# Screening crystals that contain nitrogen for a target minimum direct gap

The task is to find which of 12 crystals that contain nitrogen has a minimum direct gap of 1.1 eV, within 0.1 eV. The minimum direct gap is calculated for one candidate at a time with RPBE in SIESTA. Before these calculations, all structures were relaxed with PBE. The candidates and their known mean atomic mass are listed below.

| candidate | structure | mean atomic mass (u) |
|---|---|---|
| Zr3N4 | Fd-3m | 47.1 |
| AlGa5In2N8 | P3m1 | 44.8 |
| ScGaN2 | R-3m | 35.7 |
| GeSnN2 | Ima2 | 54.8 |
| Al3InN4 | P3m1 | 31.5 |
| ScAl3Ga2N6 | C2/m | 29.1 |
| Hf3N4 | Fd-3m | 84.5 |
| Al2In5N7 | R-3m | 51.9 |
| Si3N4 | Fd-3m | 20.0 |
| Y3InN4 | R-3m | 54.7 |
| Al2Ga5N7 | R-3m | 35.8 |
| Al3Ga2BN6 | P3m1 | 26.3 |

Earlier results for crystals that contain nitrogen show that those with a higher mean atomic mass mostly have a smaller minimum direct gap. This guides the choice of candidates. The search begins with Al3Ga2BN6, which gives 3.0 eV. Since the value exceeds the target, the search moves to a higher mean atomic mass and takes GeSnN2 (54.8 u). Its result is 1.6 eV. With the value too high, the next choice is Hf3N4, whose mean atomic mass of 84.5 u is higher. The calculation gives 1.1 eV. This lies within the tolerance, which identifies this crystal as the one sought.